Using PBE in VASP 6.6.1, I look for the biaxial strain in the (100) plane at which the volume per atom of FeB (Pnma) equals 7.835 Å³, within 0.020 Å³. Runs are available at -2.4, -1.2, 0, +1.2 and +2.4 % and at no other setting.

My first run, at 0 %, gives 7.956 Å³. The value so far is too high. Since stretching a crystal usually gives it more volume, I know which side to search on, and I try −1.2 % next. It gives 7.876 Å³. That step was in the right direction, though too small. At −2.4 %, further along, I get 7.795 Å³. No setting reaches the target within the tolerance. The neighbouring settings −2.4 % and −1.2 % give results on either side of 7.835 Å³, but neither is close enough. The closest is −2.4 %, with 7.795 Å³. A straight line between the two results reaches 7.835 Å³ at about −1.8 %.